This search aims to find the pressure at which Mg2ZnCdO4 (R-3m) attains a lattice parameter a of 2.968 Å, to within 0.004 Å, using LDA calculations in SIESTA 5.4.2. Because the runs could be performed only at 0, 5, 10 and 15 GPa, the search for the wanted value is restricted to these settings.

We begin at 0 GPa, which yields 3.042 Å. The value so far was too high. Because pressure usually shortens the lattice parameters, the next run used 5 GPa, which gave 3.015 Å. A straight line through the last two runs reaches the target at about 13.7 GPa. The nearest available setting is 15 GPa, which gives 2.968 Å. The result falls within the tolerance, which ends the search after three runs.